# The surface energy of films that contain strontium and the search for a target value

For a set of 9 films that contain strontium, the task is to find one with a surface energy of 1.358 J/m², within 0.020 J/m². Candidates are calculated one by one with SevenNet-0+D3(BJ) in SevenNet 0.13.0. Earlier calculations give the following values of mean nearest-neighbour distance for the candidates.

```
candidate,crystal structure,film,mean nearest-neighbour distance (Å)
Sr3Ca2O5(010),C2/m,3.5 Å,2.2367
Sr2ZrTiO6(100),I4/m,5.6 Å,2.0174
Sr2TiSnO6(100),I4/m,8.4 Å,2.0558
SrSnN2(100),P4/nmm,4.0 Å,2.1540
Sr2HfSnO6(100),I4/m,8.7 Å,2.1218
SrTiO3(100),I4/mcm,8.3 Å,2.0115
Sr2ZnBiP(010),P2_1/m,6.7 Å,2.6501
SrB6(110),Pm-3m,11.8 Å,1.8800
SrO(110),rock salt,3.6 Å,2.3126
```

The next candidate was chosen using a trend from earlier results for films that contain strontium: a larger mean nearest-neighbour distance mostly goes with a lower surface energy. For the first candidate, Sr2TiSnO6(100), the result is 1.315 J/m². This is too low, so a crystal with a smaller mean nearest-neighbour distance is next: Sr2ZrTiO6(100), whose mean nearest-neighbour distance is 2.0174 Å. It gives 1.104 J/m². Sr2ZrTiO6(100) moves the result away from the target instead of closer, so other factors besides the mean nearest-neighbour distance matter. The search goes on. Since the value is too low, the next candidate is SrB6(110), with a smaller mean nearest-neighbour distance of 1.8800 Å. Its result is 2.626 J/m². A straight line through the last two results puts the target at a mean nearest-neighbour distance of about 1.9945 Å. Of the remaining candidates, SrTiO3(100) comes nearest (2.0115 Å), and it gives 1.355 J/m². This is within the tolerance, and the search ended after four runs with this crystal.